Among 9 crystals that contain zinc, one with an elastic constant C13 of 33 GPa, within 1 GPa, was sought. The elastic constant C13 was calculated for one candidate at a time with LAMMPS at the Stillinger-Weber level.

The candidates are listed below together with their volume per atom, taken from earlier calculations.

```
candidate            volume per atom (Å³)
Zn3Hg3Te4Se2 (P3m1)                  28.7
Zn2HgTeSe2 (P3m1)                    26.2
Zn2HgS3 (P6_3mc)                     21.5
Zn3CdTe3Se (P3m1)                    28.1
ZnCd2Se2S (I-4m2)                    25.0
Zn6TeS5 (P3m1)                       21.5
Zn2CdS3 (P3m1)                       21.4
Zn3CdS4 (P3m1)                       21.0
HgZnTe2 (P6_3mc)                     30.9
```

For crystals that contain zinc, it was found earlier that the elastic constant C13 is mostly lower where the volume per atom is larger. This trend is used in selecting candidates.

The calculations began with Zn3CdTe3Se, whose elastic constant C13 came out as 37 GPa.

The value exceeds the target. Accordingly, Zn3Hg3Te4Se2, whose volume per atom is larger at 28.7 Å³, was calculated next and yielded 37 GPa.

A result above the target was obtained, so HgZnTe2 was selected, having a larger volume per atom of 30.9 Å³. The calculation gave 33 GPa.

The target of 33 GPa is thus met within the tolerance, and the search is concluded after three runs.